For MnNi3 (Cu3Au type), the strain along [111] under uniaxial stress giving a transverse strain of 0.26 % within 0.06 % is sought through MEAM calculations in LAMMPS 22 Jul 2025. Within this study, simulations are restricted to -2, -1, +1 and +2 %.

Starting from -2 %, the result is 0.59 %. Because a crystal that is stretched in one direction usually shrinks across it, a result that is too high points to -1 % as the next setting. This run gives 0.28 %. Since this matches the target of 0.26 % within the tolerance, no further runs are needed.